# Crystals of three elements with a given density

The search seeks, among 9 crystals of three elements, one with a density of 2.9 g/cm³ to within 0.4 g/cm³, calculating each candidate in turn with PBEsol in VASP. Each candidate's mean atomic mass, known in advance, is given below.

| candidate | structure | mean atomic mass (u) |
|---|---|---|
| Zr2SnC | P6_3/mmc | 78.3 |
| Pt8SiGe3 | I4/mmm | 150.6 |
| RbK3Se2 | P6/mmm | 60.1 |
| MgZnCd2 | Heusler | 78.6 |
| SrCo2As2 | I4/mmm | 71.1 |
| TaNbAs2 | Cm | 105.9 |
| MgGeO2 | Pnma | 32.2 |
| CsScCl4 | R-3m | 53.3 |
| ZrTa3C4 | C2/m | 85.3 |

For crystals of three elements, earlier results indicate that the density mostly rises with the mean atomic mass: a higher mean atomic mass usually means a higher density. This informs the selection. The first calculation, of Pt8SiGe3, yields 15.5 g/cm³. To lower the result, CsScCl4, with a lower mean atomic mass of 53.3 u, is calculated next: 3.1 g/cm³. It is thus the crystal sought, found after two runs.